Finding a crystal with the wanted density among crystals that contain oxygen

The goal is a density of 5.82 g/cm³, within 0.10 g/cm³, among 11 crystals that contain oxygen. We calculate candidates one by one with r2SCAN in VASP 6.6.1. Below, each candidate comes with its known mean atomic mass.

```
candidate   structure  mean atomic mass (u)
Ca2CdGeO5        Pmm2                    38
LaYH6O6           P-6                    24
Zn6Te5O          P31m                    87
La2LuY3O9        P3m1                    58
Mg2CuCl2O2     I4/mmm                    31
MgZnSnO4         Imma                    39
MgZn2CdO4        Amm2                    41
CaZrIn2O6         R32                    46
Na5ReO6          C2/m                    33
PdO         rock salt                    61
NbInO4           P2/c                    45
```

We choose candidates using a trend from earlier results for crystals that contain oxygen: where the mean atomic mass is higher, the density is mostly higher. We begin with Mg2CuCl2O2 and obtain a density of 3.30 g/cm³. The result is too low. Next comes La2LuY3O9, whose mean atomic mass is higher at 58 u, and it yields 6.66 g/cm³. Fitting a straight line to the last two results gives about 51 u for the mean atomic mass. The closest candidate left is CaZrIn2O6 (46 u), which yields 5.81 g/cm³. The search therefore ends with this crystal as the one we are looking for.